Runs with PBE in CP2K are used to pin down the pressure at which the density of TaNbP2 (P-6m2) equals 9.037 g/cm³, to within 0.030 g/cm³. For reference, the available settings are 0, 4, 8 and 16 GPa, and no others.

A first calculation at 0 GPa comes out at 8.698 g/cm³. Because pressure raises the density, and the current value is too low, 8 GPa is the setting to try next. It gives 9.047 g/cm³. That is within the tolerance of the target, so the search stops here after two runs.